For MnCu2SnS4 (I-42m), the strain along [001] under uniaxial stress is varied until the transverse strain reaches -0.176 % within 0.040 %. Each run is a MACE-MPA-0 calculation in MACE 0.3.16. No values are stored for settings other than -1, -0.5, +0.5 and +1 %.

Starting at -0.5 % gives a value of 0.194 %. So far the result is too high, and a crystal that is stretched in one direction usually shrinks across it. This points to +1 % as the next setting. It gives -0.395 %.

A straight line through the last two runs reaches the target at about +0.44 %. The nearest available setting is +0.5 %, which gives -0.200 %. With the target of -0.176 % met within the tolerance, the search ends.